This section determines the biaxial strain in the (100) plane that brings the band gap of Ga2O3 (C2/m) to 3.30 eV, to within 0.02 eV, using HSE06@PBE as implemented in GPAW. Before these calculations, the structures had been relaxed with PBE. Calculations are available only at the settings 0, +1.5, +3 and +4.5 %.

The first run, at 0 %, gives 3.66 eV.

First run: extreme setting, value too high. Only the settings on one side remain, so +3 % comes next. Result: 3.42 eV.

From the last two runs, a linear estimate puts the target at roughly +4.5 %. At +4.5 %, the nearest setting available, the result is 3.31 eV.

That result is within the tolerance, and the search is complete after three runs.